# Screening crystals of space group Imm2 that contain selenium by minimum direct gap

Among 14 crystals of space group Imm2 that contain selenium, the aim was to find one whose minimum direct gap is 1.375 eV, give or take 0.080 eV. Each candidate was calculated in turn with HSE06, using VASP 6.6.1. I should mention that the crystal structures were relaxed beforehand with r2SCAN, not with the method used here. Here are the candidates with their mean atomic mass, which we already know:

| candidate | mean atomic mass (u) |
|---|---|
| MgZn2Se2S | 58 |
| Cd3Te2Se | 112 |
| Ga2Se3 | 75 |
| Sc4Cu4Se7S | 64 |
| Li2GeSe3 | 54 |
| Zn2BeSe2S | 55 |
| Al2SeS2 | 39 |
| Cd2HgSeS2 | 95 |
| Cd3SeS2 | 80 |
| Zn5TeSeS3 | 63 |
| Zn2HgSe2S | 87 |
| Al4Cu4Se7S | 59 |
| Mg3SeS2 | 36 |
| Hg3SeS2 | 124 |

I chose candidates with one trend in mind: in earlier results for crystals of space group Imm2 that contain selenium, those with a higher mean atomic mass tend to have a smaller minimum direct gap. I started with Zn2BeSe2S, which came out at 3.202 eV. Being above the target, this pointed towards a higher mean atomic mass, so I took Cd3Te2Se next, with a mean atomic mass of 112 u, and got 1.367 eV. So this is the crystal in question, and the search ended after two runs.